BP (zinc blende): vary thickness of a film with (110) faces until the ionisation energy is 5.751 eV (tolerance 0.008 eV). Calculated with LDA using PySCF. Crystal structures were relaxed with PBE before these calculations. Runs are available only at 6.4, 8, 9.6 and 11.3 Å.

First run at 11.3 Å gives 5.735 eV. Result of the first run is below the target. That run already sat at the limit of the range, so the search can only move one way. 8 Å gives 5.856 eV. Target lies between the results at 8 Å and 11.3 Å. Next run at 9.6 Å: 5.755 eV. The result is close enough to 5.751 eV. Search ends.